A wanted density within a set of crystals with the half-Heusler structure that contain germanium

Here we search 12 crystals with the half-Heusler structure that contain germanium for a density of 3.41 g/cm³ within 0.20 g/cm³. We run PET-OMAD-S calculations in UPET, one candidate after the other. We do know one thing in advance: the mean atomic mass of each candidate, listed below.

| candidate | mean atomic mass (u) |
|---|---|
| LiAlGe | 35.5 |
| NbRhGe | 89.5 |
| ScAuGe | 104.9 |
| LiInGe | 64.8 |
| MgInGe | 70.6 |
| LiGaGe | 49.8 |
| ZrPdGe | 90.1 |
| NiSiGe | 53.1 |
| HfNiGe | 103.3 |
| AlCuGe | 54.4 |
| InCuGe | 83.7 |
| LiTlGe | 94.6 |

Earlier results for crystals with the half-Heusler structure that contain germanium show that those with a higher mean atomic mass mostly have a higher density. We use this to guide the choice.

The first candidate is LiInGe, and its density comes out as 5.19 g/cm³.

Since we are above the target, we move to a lower mean atomic mass. The candidate is LiGaGe (49.8 u), and it gives 4.74 g/cm³.

That is too high, so we turn to a crystal with a lower mean atomic mass: LiAlGe, with 35.5 u. It gives 3.35 g/cm³.

That is within the tolerance, so this crystal is the one we wanted.